This section concerns the share of Cd replaced by Hg needed for the longitudinal speed of sound of CdS (wurtzite) to reach 3.623 km/s, within a tolerance of 0.050 km/s. I ran PBEsol calculations in VASP at successive settings. Calculations can be carried out only at the following settings: 0, 25, 50, 75 and 100 %.

The initial calculation at 25 % resulted in 3.883 km/s. The result is too high, but one point cannot show the direction of change, so I added a run at 0 %. This gave 4.180 km/s. A linear estimate from the last two runs places the target near 47 %. I therefore ran at 50 %, the closest setting available, and obtained 3.644 km/s. This lies within the tolerance around the target of 3.623 km/s, so I ended the search after three runs.